Which of the 10 crystals of 5 elements has a band gap of 4.32 eV, within 0.10 eV? To answer this, candidates were calculated one after another with HSE06 in VASP. The structures were not relaxed in this step but had already been optimised with PBE. The following table gives the known mean atomic mass of each candidate.

```
candidate               mean atomic mass (u)
Ba4ZrHfSn2O12 (I4/mmm)                  62.4
CoH4BrClO2 (Cm)                         23.4
Li2MnFeAs2O8 (Pmc2_1)                   28.7
Cs2GaTlCl3F3 (R3m)                      70.3
Cs2InBiBrCl5 (I4mm)                     84.7
BaCaLuAsO6 (F-43m)                      52.3
Ba4ZrHfTi2O12 (Amm2)                    55.3
ZrTiSnPbO6 (Pmm2)                       56.1
Zn4Hg4TeSe3S4 (P3m1)                    97.3
CsRbKScH6 (F-43m)                       30.8
```

For crystals of 5 elements, previous calculations indicate that those with a higher mean atomic mass mostly have a smaller band gap, and the next candidate was chosen on this basis.

The search started with Cs2InBiBrCl5, yielding 1.90 eV. Since the value was too low, CsRbKScH6 was calculated next, its mean atomic mass of 30.8 u being lower. The result was 4.31 eV. As the value lies within the tolerance, this is the crystal sought, found after two runs.